The aim is to find the thickness of a film with (11-20) faces at which Al2AsP (R3m) has an electron affinity of 4.68 eV, within 0.02 eV. The runs use PW91 in VASP 6.6.1. The geometries come from an earlier relaxation with PBEsol. The possible settings are 5.9, 9.9, 13.8 and 17.7 Å. Values between them were not calculated.

The search starts at 5.9 Å. This gives 5.15 eV. A result that is too high at an extreme setting leaves settings on one side only. The search therefore continued with 9.9 Å. This run gave 4.67 eV. The result lies within the tolerance. No further runs were needed.